Picking out a crystal of wanted minimum direct gap from crystals that contain indium

We search 15 crystals that contain indium for one with a minimum direct gap of 0.56 eV, within 0.06 eV, computing candidates one by one with r2SCAN+D4 in VASP.

Below, every candidate appears with its known mean atomic mass.

| candidate | structure | mean atomic mass (u) |
|---|---|---|
| In2SeS | P-6m2 | 85 |
| InSe | C2/m | 97 |
| AlInP2 | P-4m2 | 51 |
| GaIn3Se4 | P3m1 | 91 |
| InSbSe3 | R3m | 95 |
| AgInTe2 | P-4m2 | 119 |
| GaInAg2Te4 | Fmm2 | 114 |
| GaIn3S4 | P3m1 | 68 |
| LiInSe2 | R-3m | 70 |
| AlInAsP | Pmm2 | 62 |
| In2AsP | P3m1 | 84 |
| InAgO2 | R-3m | 64 |
| In2Se2S | P3m1 | 84 |
| GaInAg2O4 | P2/m | 58 |
| GaIn3Te4 | P3m1 | 116 |

Among crystals that contain indium, a higher mean atomic mass has mostly gone with a smaller minimum direct gap in earlier results, and the search uses this as a guide.

First up is AlInAsP: 1.63 eV. Above target, so we choose a higher mean atomic mass. InSbSe3 (95 u) gives 0.79 eV. A straight line through the last two results puts the target at a mean atomic mass of about 104 u. Of the candidates left, InSe comes nearest with 97 u, and it gives 1.66 eV. Against expectation, InSe took the value away from the target. Clearly more than mean atomic mass matters here, and the search goes on. With the result too high, we turn to GaIn3Te4, which has a higher mean atomic mass (116 u). Result: 0.58 eV. With this result, the crystal that was looked for is found after four runs.